Using WC in Quantum ESPRESSO 7.5, the band gap of 13 crystals that contain nitrogen is calculated one candidate at a time until one lies within 0.060 eV of 0.869 eV. The structures used here had been relaxed with r2SCAN in a previous step. The table below gives the known mean atomic mass of every candidate.

\begin{tabular}{lrr}
\hline
candidate & structure & mean atomic mass (u) \\
\hline
HfTaNbN3 & P3m1 & 82.4 \\
ScAlIn2N4 & P2/m & 44.7 \\
ScAlN2 & P4/mmm & 25.0 \\
TaWN2 & P3m1 & 98.2 \\
ScAlN2 & Cm & 25.0 \\
Ba3NaN & P6\_3/mmc & 89.8 \\
Y6ScInN8 & P2/m & 50.3 \\
ZrHf2CN2 & Imm2 & 81.4 \\
ScGaN2 & Pmmn & 35.7 \\
Ta5VN3 & Cm & 110.9 \\
Na3Ga2In3N6 & P-6 & 45.5 \\
ZrPbN2 & R-3m & 81.6 \\
ScAlN2 & Pmmn & 25.0 \\
\hline
\end{tabular}

Earlier results for crystals that contain nitrogen show that those with a higher mean atomic mass mostly have a smaller band gap. This trend guides the choice of candidates.

The search begins with Na3Ga2In3N6. Its band gap is 0.000 eV.

Being below the target, this calls for a lower mean atomic mass. ScAlN2 (Cm), at 25.0 u, gives 3.152 eV.

From a straight line through the two latest results, the target corresponds to a mean atomic mass of roughly 39.8 u. Among the remaining crystals, ScGaN2 (35.7 u) is closest. Its result is 1.391 eV.

Joining the last two results by a straight line gives about 38.9 u as the mean atomic mass for the target. ScAlIn2N4, with 44.7 u, is nearest among those left and gives 0.855 eV.

The crystal matches the target value 0.869 eV within the tolerance, which ends the search.